This study seeks the biaxial strain in its plane that brings the minimum direct gap of ZrHfSe2S2 (single layer) to 0.76 eV, within 0.02 eV, by means of PBEsol calculations with FLEUR. The crystal structures entering these calculations had been optimized with PBE. The available runs are restricted to settings of -1, 0, +1 and +2 %.

We begin at −1 %, which gives 0.50 eV. A result that is too low at the outermost setting leaves only one direction open. The subsequent run therefore used +1 %, for which the value was 0.75 eV. The result agrees with the target of 0.76 eV within the tolerance, which concludes the search.